Searching crystals that contain scandium for a target shear modulus

The search is among 11 crystals that contain scandium. The target is a shear modulus of 53 GPa, within 3 GPa. Calculations are made singly, with PET-OMat-S in UPET.

Earlier work provides mean nearest-neighbour distance for each candidate, as listed in the following table.

| candidate | mean nearest-neighbour distance (Å) |
|---|---|
| Sc3AlGe (Pm-3m) | 2.7212 |
| YSc3In3N7 (I4mm) | 2.2736 |
| BaSc2Zr (P-6m2) | 3.2158 |
| Lu3ScOs8 (P3m1) | 2.7453 |
| Sc2Ag2Sn (P4/mbm) | 2.8612 |
| ScAlGa2N4 (Pm) | 1.9446 |
| ScTaPd2Ge2 (R3m) | 2.5985 |
| ScBBi2O6 (R3) | 1.8246 |
| Sc3MoN (Pm-3m) | 2.3806 |
| ScTaSn2 (Pmn2_1) | 2.8398 |
| Y4MgScOs2 (R-3m) | 3.0473 |

The choice is guided by earlier results for crystals that contain scandium. In these, a larger mean nearest-neighbour distance mostly went with a lower shear modulus. The search begins with ScTaPd2Ge2. It gives 42 GPa. The result is too low. A smaller mean nearest-neighbour distance is therefore sought. Sc3MoN is chosen (2.3806 Å), and it gives 55 GPa. The crystal sought has therefore been found.